Crystals of space group R-3m that contain oxygen with a prescribed minimum direct gap

Calculations with revTPSS in VASP, done one candidate at a time, are used to find which of 11 crystals of space group R-3m that contain oxygen has a minimum direct gap of 1.4 eV within 0.1 eV.

Earlier calculations give the volume per atom of each candidate, as listed below.

| candidate | volume per atom (Å³) |
|---|---|
| Na2CdSe2O6 | 14.9 |
| HfGeO4 | 10.0 |
| AgBiO2 | 18.4 |
| Tl2CdSe2O6 | 17.1 |
| ZrHfO4 | 10.9 |
| Cs2CdSe2O6 | 19.0 |
| LiCoO2 | 8.0 |
| Rb2CdSe2O6 | 17.5 |
| HfTiO4 | 10.1 |
| K2CdSe2O6 | 16.6 |
| HfSiO4 | 9.3 |

In earlier results for crystals of space group R-3m that contain oxygen, crystals whose volume per atom is larger mostly had a larger minimum direct gap. The search follows this rule within the family.

A first calculation, for ZrHfO4, yields 3.7 eV. Too high a value calls for a smaller volume per atom. The candidate HfSiO4, with 9.3 Å³, is calculated next and gives 1.7 eV. With the result too high, LiCoO2 is chosen for its smaller volume per atom of 8.0 Å³. It returns 1.4 eV. This crystal matches the target of 1.4 eV and is the one that was looked for. The search ends after three runs.